For SiC (P3m1), we look for the shear strain between [11-20] and [0001] that gives a band gap of 1.589 eV within 0.007 eV. The band gap is calculated with PBEsol, using VASP 6.6.1. For this question, the set of allowed settings is fixed: 0, +0.75, +1.5 and +2.25 %.

At 0 %, the first run gives 1.625 eV. The result of the first run, made at the edge of the range of settings, was above the target. This leaves settings on one side only. Of these, +1.5 % is run next, with the result 1.536 eV. The linear estimate from the last two runs is about +0.61 %. At +0.75 %, the nearest available setting, the result is 1.587 eV. The value is close enough to the target of 1.589 eV, so no further run is needed.

For reference, the runs described so far are given below in the order of calculation.

```
strain (%)  band gap (eV)
0                   1.625
1.5                 1.536
0.75                1.587
```